We ask what biaxial strain in the (010) plane brings the mean nearest-neighbour distance of W3MoSi8 (Cmmm) to 2.572 Å, allowing a deviation of 0.002 Å. The answer is sought through calculations with PBEsol in VASP. The calculations, however, can be carried out only at the settings 0, +1.2, +2.4 and +3.6 %, and the answer must therefore be sought among these values.

The search opens with a run at 0 %, which gives 2.592 Å.

The search began at an end of the available settings, where the result proved too high. With every remaining option on the opposite side, the natural next step was +2.4 %, and it produced 2.572 Å.

That is close enough to 2.572 Å, so no further run is needed.